The search here runs through 15 crystals that contain copper, looking for a mean nearest-neighbour distance of 2.252 Å within 0.030 Å. Each candidate is calculated in turn with PBEsol, using VASP. Each candidate comes with a known mean atomic mass, shown in the following table.

| candidate | mean atomic mass (u) |
|---|---|
| MgCu2WO6 (R3) | 43 |
| YInCu2 (Heusler) | 83 |
| CuPdSn2 (P-3m1) | 102 |
| Cu2AuCl3 (P-3m1) | 72 |
| HfCuSn (P6_3/mmc) | 120 |
| Al3CuPt (I4mm) | 68 |
| ZnCu2GeS4 (Pmn2_1) | 49 |
| ScGa3Cu4O8 (P-3m1) | 40 |
| Cu2AgPt (Pmm2) | 108 |
| Cu3SbS3 (R3c) | 58 |
| CoCuPt (P3m1) | 106 |
| Co3Cu3Bi2 (Amm2) | 98 |
| NiCuRh (Imm2) | 75 |
| TiZnCu2Se4 (I-4) | 70 |
| Cu2AuSn (Ama2) | 111 |

Previous results offer a hint for crystals that contain copper: where the mean atomic mass is higher, the mean nearest-neighbour distance is mostly larger too.

A calculation for Al3CuPt opens the search and yields 2.623 Å.

Since the value is above the target, ScGa3Cu4O8 follows, its mean atomic mass of 40 u being lower. It returns 1.883 Å.

A straight line through the last two results puts the target at a mean atomic mass of about 54 u. Of the candidates left, Cu3SbS3 comes nearest (58 u), and it gives 2.265 Å.

That matches the target of 2.252 Å, so this crystal is the one sought.